There are 12 crystals that contain sulfur to choose from. The aim is a mean nearest-neighbour distance of 2.5489 Å, within 0.0100 Å. Candidates are calculated one after the other with r2SCAN+D3(BJ) in the unnamed plane-wave code.

The mean atomic mass requires no new calculation. The table shows it for every candidate.

| candidate | structure | mean atomic mass (u) |
|---|---|---|
| Zr2Hf3SeS9 | Cm | 72.36 |
| MoSeS | Pnma | 68.99 |
| In2SeS | R3m | 85.17 |
| HC5SIO | P2_1/c | 26.22 |
| VMo3S8 | Imm2 | 49.61 |
| NbWTe2S2 | P-6m2 | 99.34 |
| NbSnSe2S2 | P3m1 | 72.28 |
| RuS2 | rutile | 55.06 |
| HfSnS4 | P2/m | 70.91 |
| Sb2As2Te3Se2S | C2/m | 96.62 |
| SnS2 | P6_3mc | 60.94 |
| ZrSeS | C2/m | 67.42 |

The choice is guided by a trend. For crystals that contain sulfur, those with a higher mean atomic mass mostly show a larger mean nearest-neighbour distance. The search starts with NbWTe2S2, which gives 2.6021 Å. This is too high. The next candidate should have a lower mean atomic mass. We take Sb2As2Te3Se2S, with a mean atomic mass of 96.62 u. It gives 2.7170 Å. The rule of thumb fails for Sb2As2Te3Se2S. Its result lies further from the target. So the mean atomic mass is only a partial guide, and the search continues. Since the result is too high, the next candidate has a lower mean atomic mass. In2SeS, with 85.17 u, gives 2.5827 Å. Too high. We move to a lower mean atomic mass and select Zr2Hf3SeS9, with 72.36 u. There the value is 2.5513 Å. This crystal meets the requirement, and the search ends.